**Selecting from crystals that contain sulfur by band gap**

Among 14 crystals that contain sulfur, one with a band gap of 1.93 eV, within 0.08 eV, is sought. The band gap is obtained with GFN1-xTB in tblite 0.8.0, one candidate per run. The crystal structures were relaxed with r2SCAN+D3(BJ) before these calculations.

Known values of mean atomic mass for all candidates are listed here.

```
candidate           mean atomic mass (u)
Mo4TeSe4S3 (Cm)                     77.0
Mo4Se7S (P3m1)                      80.7
TaWMo2S8 (Imm2)                     67.8
W4Se5S3 (Cm)                       102.2
Mo3SnS8 (P-6m2)                     55.3
TaNb3S8 (Imm2)                      59.7
WMo3S8 (Imm2)                       60.7
WMo3Se4S4 (Cm)                      76.3
Nb2Mo2Se3S5 (P3m1)                  64.6
WSeS (C2/m)                         98.3
NbMo3S8 (Imm2)                      53.1
TaNbW2S8 (Cm)                       74.8
W3MoS8 (Imm2)                       75.3
ReMo3S8 (Imm2)                      60.9
```

Earlier results for crystals that contain sulfur show that those with a higher mean atomic mass mostly have a larger band gap. This guides the choice of the next candidate. The search starts with WMo3Se4S4, which gives 1.31 eV. The result is too low, so the next candidate has a higher mean atomic mass: Mo4Se7S, at 80.7 u. It gives 0.66 eV. For Mo4Se7S, the result departs from the rule of thumb and moves away from the target. Factors besides mean atomic mass play a role here. The search proceeds. Since the value is below the target, a crystal with a higher mean atomic mass is chosen next. This is W4Se5S3 (102.2 u), which gives 1.88 eV. This is within the tolerance. The search ends after three runs with this crystal.